### How I found the strain along [100] under uniaxial stress for a chosen density in W2Mo2Te5S3 (Pm)

The question is at which strain along [100] under uniaxial stress the density of W2Mo2Te5S3 (Pm) reaches 7.845 g/cm³, within 0.008 g/cm³. I answered it with PET-MAD-S 1.6+D3(BJ) calculations in UPET. Keep in mind that I can only compute at -1.5, -0.75, 0, +0.75 and +1.5 %.

I started at -0.75 % and got 7.804 g/cm³. So far the value is too low. We know that stretching a crystal usually lowers its density, so the next setting I tried was -1.5 %. It gave 7.842 g/cm³. Since this is within the tolerance, I ended the search here.